Calculations with PBE in the unnamed code were used to determine the share of La replaced by Y at which the band gap of LaAlO3 (cubic perovskite) reaches 3.403 eV, within 0.040 eV. No settings other than 0, 25, 50, 75 and 100 % were considered in the calculations.

The first run, at 25 %, gives 3.320 eV. The result lies below the target. To find the direction, a second run is performed at 50 %, which yields 3.139 eV. The direction of the last step proved wrong, and the setting is changed to 0 %, on the other side. This gives 3.498 eV. The closest result, 3.320 eV, was obtained with 25 %, but it lies outside the tolerance, as does the result for the other neighbouring setting. Of the two settings, 0 % and 25 %, neither reaches 3.403 eV, which lies between their results. Linear interpolation gives about 13 %.